**Step by step: reaching a chosen mean nearest-neighbour distance in WO3 (ReO3 type) by changing the biaxial strain in the (001) plane**

Our question is simple to state: what biaxial strain in the (001) plane brings the mean nearest-neighbour distance of WO3 (ReO3 type) to 1.904 Å, to within 0.002 Å? Calculations with PBEsol in ABINIT 10.8.3 will tell us. Runs are available at -1.5, -0.75, 0, +0.75 and +1.5 % and at no other settings.

Starting at +1.5 %, the calculation returns 1.910 Å. The result is too high, and stretching a crystal usually moves its atoms apart. Following that, we choose 0 % for the next run and obtain 1.898 Å. Drawing a straight line through the last two results, we expect the target near +0.75 %. We run at +0.75 %, the closest setting we can use, and get 1.904 Å. That result is close enough to 1.904 Å, and we can stop.